## On the share of Mn replaced by V required for a given mean nearest-neighbour distance in Mn2InB2 (Cmmm)

The aim is to find the share of Mn replaced by V at which Mn2InB2 (Cmmm) has a mean nearest-neighbour distance of 2.0621 Å, to within 0.0010 Å. Calculations were carried out with PBEsol in VASP 6.6.1. The setting may take the values 0, 25, 50 and 100 % and no others.

Starting at 50 %, the calculation returns 2.0731 Å. This is above the target. Since a single run does not show which direction to take, a second run is made at 100 %, giving 2.0885 Å. A straight line through the last two runs reaches the target at about 14 %. The nearest available setting, 25 %, gives 2.0660 Å. Since the last change was in the correct direction but insufficient, 0 % is tried next and yields 2.0616 Å. The tolerance is satisfied with this run, which concludes the search after four runs.